Target: a mean nearest-neighbour distance of 2.319 Å (tolerance 0.010 Å) among 11 crystals that contain iridium. I run PET-MAD-S 1.6 in UPET on one candidate after another. The mean atomic mass is already known for every candidate:

\begin{tabular}{lrr}
\hline
candidate & structure & mean atomic mass (u) \\
\hline
LiGa2Ir & Heusler & 85 \\
TiIrSi & Pnma & 89 \\
Lu4Zn2CuIr & R-3m & 136 \\
PdIrSi2 & Pmn2\_1 & 89 \\
GaIr & CsCl type & 131 \\
Al8Cu2PtIr & P422 & 61 \\
TiPtIr2Si4 & Pm & 92 \\
IrTe2 & C2/m & 149 \\
PtIrSi2 & Pmn2\_1 & 111 \\
CoIrRu2Si8 & R3m & 56 \\
Ni3IrSi3Ge & Pm & 66 \\
\hline
\end{tabular}

I go by a trend from earlier results for crystals that contain iridium: the ones with a higher mean atomic mass mostly also have a larger mean nearest-neighbour distance.

Run 1 is PdIrSi2, giving 2.397 Å. Too high, so next a crystal with a lower mean atomic mass: Ni3IrSi3Ge, at 66 u. It gives 2.315 Å. This crystal meets the target of 2.319 Å, and the search is over.